## Transverse strain of WMo (Imma) as a function of strain along [010] under uniaxial stress

For WMo (Imma), the strain along [010] under uniaxial stress is sought that gives a transverse strain of 0.408 % to within 0.070 %. Each setting is evaluated with PBEsol in CP2K. Because the runs were restricted to -2.4, -1.2, +1.2 and +2.4 %, intermediate settings are not considered here.

For the first run, at +2.4 %, the value obtained is -0.677 %. Given that a crystal that is stretched in one direction usually shrinks across it, and that the present value is too low, the setting -1.2 % follows. Its result is 0.374 %. That value is acceptable, and the search is complete.